The task is to pick from 13 crystals that contain indium the one whose formation energy is −0.594 eV/atom, to within 0.090 eV/atom. Each candidate in turn is calculated with PBE+U, using VASP 6.6.1. The mean atomic mass of every candidate is known in advance. It is listed below.

| candidate | structure | mean atomic mass (u) |
|---|---|---|
| V2In3Co3O14 | Cm | 38.5 |
| Ba2InFeF9 | P2_1 | 47.4 |
| EuIn2Co4Ni5 | P4/mbm | 75.9 |
| InNiF3 | cubic perovskite | 46.1 |
| Mn4InO8 | P6_3mc | 35.6 |
| Eu2In2S3O2 | C2/m | 73.5 |
| Li2InCoF7 | Ima2 | 29.1 |
| InCoF4 | P2_1/c | 41.6 |
| GdGaIn5Pt3 | Pmmn | 138.6 |
| K2Cr2In2O7 | P-3m1 | 40.3 |
| InCd2FeO5 | P6_3/mmc | 52.8 |
| CsIn2FeF10 | Pmma | 43.5 |
| Gd7In6Ni5Ge3 | P-6 | 109.6 |

In crystals that contain indium, a higher mean atomic mass tends to come with a higher formation energy. Earlier results show this, and it steers the next pick.

We start with InCd2FeO5, which gives −1.585 eV/atom. The result falls short of the target, so a higher mean atomic mass is needed. Eu2In2S3O2 has 73.5 u and gives −1.900 eV/atom. The result for Eu2In2S3O2 moved away from the target, against the rule of thumb. So mean atomic mass is not all that counts. The search goes on. Since the value is too low, the next candidate has a higher mean atomic mass. That is Gd7In6Ni5Ge3, with 109.6 u. Its result is −0.601 eV/atom. So this crystal is the one. The search took three runs.